### Searching among crystals of space group R3 for a target longitudinal speed of sound

The question is which of 8 crystals of space group R3 reaches a longitudinal speed of sound of 6.8 km/s, to within 0.1 km/s. Each candidate is calculated in turn using SevenNet-0 in SevenNet. The volume per atom of each candidate is known from earlier calculations and is listed in the table below.

```
candidate   volume per atom (Å³)
MgZrCdGeO6                  11.6
ScAlGaInS6                  20.0
Ti2RuBiO6                   11.7
MgZnSi2O6                    9.2
Mg2HfSiO6                   10.3
ScTiBi2O6                   13.4
AlInO3                      11.2
Li2HfWO6                    11.1
```

For crystals of space group R3, earlier results show that a larger volume per atom mostly goes with a lower longitudinal speed of sound, and the choice of candidates followed this trend. The first candidate is ScAlGaInS6, and its longitudinal speed of sound comes out as 5.5 km/s. This is too low, so a crystal with a smaller volume per atom is next: ScTiBi2O6, whose volume per atom is 13.4 Å³. It gives 4.4 km/s. The result for ScTiBi2O6 moved away from the target, against the rule of thumb, so the volume per atom is not all that counts. The search continues. Since the value is too low, the next candidate is Mg2HfSiO6, with a smaller volume per atom of 10.3 Å³. Its result is 6.8 km/s. This crystal meets the target within the tolerance, which ended the search after three runs.